Among 11 crystals of three elements, one with a minimum direct gap of 5.53 eV ± 0.10 eV is sought. Each candidate is calculated in turn, using SCAN in VASP. All crystal structures come from a prior relaxation with r2SCAN+D3(BJ). The mean atomic mass of each candidate is already known:

```
candidate        mean atomic mass (u)
GaB5N6 (P-62m)                     17
AlB7P8 (Pmm2)                      22
In2SeS (Pm)                        85
MgGeO3 (P4mm)                      29
MoSeS (P6_3mc)                     69
MgGeO3 (Pnma)                      29
MgSn5O6 (P4mm)                     59
W2MoS6 (Cm)                        73
MgAl2H8 (P-3m1)                     8
MgSn5O6 (Cm)                       59
MoTeS (R3m)                        85
```

Earlier results for crystals of three elements show that those with a higher mean atomic mass mostly have a smaller minimum direct gap. This guides the choice of candidates.

Candidate 1, MoTeS: minimum direct gap 1.52 eV.

The value is too low. GaB5N6, with a lower mean atomic mass of 17 u, comes next and gives 4.36 eV.

Below target. MgAl2H8, whose mean atomic mass is lower at 8 u, gives 5.54 eV.

This crystal satisfies the search for 5.53 eV. Total: three runs.